Worked example: searching crystals of three elements for a given Debye temperature

We are given 14 crystals of three elements and need one with a Debye temperature of 241.1 K, to within 10.0 K. Candidates are calculated one by one using PET-MAD-S 1.6 in UPET. From earlier calculations we already have the volume per atom for every candidate:

| candidate | volume per atom (Å³) |
|---|---|
| Rb2Pd3Te4 (Fddd) | 32.176 |
| Zr4HfN5 (R-3m) | 12.066 |
| Na2AgSb (Cmcm) | 26.141 |
| GaInN2 (P-4m2) | 13.362 |
| NaLiBr2 (P4/mmm) | 23.700 |
| ScAuGe (half-Heusler) | 20.282 |
| InH2F (P4/mmm) | 15.030 |
| TiTa5C6 (C2/m) | 10.945 |
| MgGeO3 (R-3c) | 10.872 |
| Si3SnC4 (Pmm2) | 11.646 |
| BaLiH3 (cubic perovskite) | 12.689 |
| ZrHf4N5 (I4/mmm) | 11.730 |
| GePb6C5 (R3) | 20.889 |
| TaMo3As4 (P-6m2) | 16.501 |

To guide the choice, we use a trend from earlier results for crystals of three elements: those with a larger volume per atom mostly have a lower Debye temperature. A first calculation on TaMo3As4 returns 458.7 K. Too high, then. Next is NaLiBr2, whose volume per atom of 23.700 Å³ is larger, and it yields 242.7 K. That result matches the target of 241.1 K, and the search stops after two runs.